The aim is to find the pressure at which Cd2Sn2TeS3 (Pmmm) has a lattice parameter b of 5.815 Å within 0.006 Å, using SevenNet-l3i5 calculations in SevenNet. Runs are available only at 0, 1, 2, 3 and 4 GPa.

The first run, at 1 GPa, gives 5.848 Å.

The current value is too high, and pressure usually shortens the lattice parameters. This points to 2 GPa as the next setting. It gives 5.816 Å. This meets the target of 5.815 Å within the allowed deviation. No further runs are needed.